There are 9 candidates, all crystals of space group F-43m. The goal is a Debye temperature of 234 K, with a tolerance of 10 K. Calculations use PBEsol in VASP 6.6.1, one crystal at a time. Known values of the volume per atom, from earlier calculations, are as follows:

| candidate | volume per atom (Å³) |
|---|---|
| NaTlGeF6 | 15.755 |
| Zr5SiN8 | 12.533 |
| Mg4SiPbO8 | 10.762 |
| ZnCdRh4O8 | 11.523 |
| Mg4SiSnO8 | 10.417 |
| MgZnFeH6 | 6.759 |
| Mg4SiGeO8 | 9.743 |
| TiCu4Ru | 12.325 |
| TiCO4 | 16.300 |

For crystals of space group F-43m, volume per atom and Debye temperature tend to move in opposite directions. Earlier results show a larger volume per atom mostly paired with a lower Debye temperature. This steers the choice. First up: TiCu4Ru, with a calculated Debye temperature of 348 K. The result exceeds the target. So the search moves to a larger volume per atom, picking NaTlGeF6 (15.755 Å³). The result is 235 K. This crystal meets the target of 234 K. The search stops.